Find the biaxial strain in the (001) plane that brings the minimum direct gap of AlSb (zinc blende) to 1.833 eV within 0.020 eV. Calculations use HSE06@PBE in GPAW 26.7.0. The geometries used here come from relaxations with r2SCAN. We may carry out runs at 0, +1, +2 and +3 % and at no intermediate or additional settings.

The first run, at 0 %, gives 2.136 eV. The first run, at the outermost setting, gave a value that is too high. With that, the search can only move in one direction. Next comes +2 %, with a result of 1.823 eV.

That lies within the tolerance, and the search is complete after two runs. By interpolation, the setting for exactly 1.833 eV is about +1.94 %.